Searching crystals of space group Cm for a chosen mean nearest-neighbour distance

This search goes through 12 crystals of space group Cm to find one with a mean nearest-neighbour distance of 2.911 Å, within 0.040 Å. The mean nearest-neighbour distance is calculated with PET-MAD-S 1.6 in UPET 0.3.1, one candidate at a time. Before starting, here is the mean atomic mass of each candidate, which is already known.

| candidate | mean atomic mass (u) |
|---|---|
| HfTi2WO8 | 49 |
| Ga2SnPbAs2P2 | 85 |
| GaAgTeSe | 96 |
| Bi3Sb5 | 154 |
| ZnCd2TeSe2 | 96 |
| Ge3Sn2Te5 | 109 |
| LuTa2AlSe8 | 100 |
| TaNbAl2O8 | 38 |
| Mg6SbAs3 | 49 |
| Al4Cd2Se5S3 | 59 |
| LiSbSe2 | 72 |
| ZnCd3Se4 | 90 |

Since earlier results for crystals of space group Cm show that a higher mean atomic mass mostly comes with a larger mean nearest-neighbour distance, the mean atomic mass gives us a hint about where to look.

We begin with ZnCd3Se4. Its calculated mean nearest-neighbour distance is 2.565 Å. Because the result is too low, we choose LuTa2AlSe8, whose mean atomic mass of 100 u is higher. Its result is 2.444 Å. This time the rule of thumb did not hold: LuTa2AlSe8 took us further from the target. Clearly the mean atomic mass is not the only factor, so we go on. Because the result is too low, we choose Bi3Sb5, whose mean atomic mass of 154 u is higher. Its result is 2.938 Å. That value is close enough to the target of 2.911 Å, and this crystal is the one the search was after. It took three runs.